Setting the biaxial strain in the (111) plane to match a wanted Fermi velocity for Fe3Pt (Cu3Au type)

This search looks for the biaxial strain in the (111) plane that brings the Fermi velocity of Fe3Pt (Cu3Au type) to 3.079 ×10⁵ m/s within 0.030 ×10⁵ m/s, using VASP with LAK. Structure relaxation was done in an earlier step, using r2SCAN. You can choose from -0.5, 0, +0.5 and +1 %. Other settings cannot be run.

To begin, we calculate at 0 %. The result is 3.163 ×10⁵ m/s.

Too high so far. A second run at +1 % will show which direction to take, and it gives 3.829 ×10⁵ m/s.

We reverse the direction of the search and run at -0.5 %. There the value is 3.097 ×10⁵ m/s.

That is close enough to 3.079 ×10⁵ m/s, and the search ends after three runs.